To find out at which biaxial strain in the (001) plane the density of Si2GeC (I-42d) equals 3.893 g/cm³ within 0.007 g/cm³, a series of PET-MAD-S 1.6+D3(BJ) runs was made in UPET. We only have calculations at -1, 0, +1 and +2 %, so those are the settings to choose from.

At 0 %, the first result is 3.979 g/cm³.
So far the result is too high. We know that stretching a crystal usually lowers its density, so the search moves to +2 %. That run gives 3.889 g/cm³.
It is within the tolerance, so the search is done after two runs.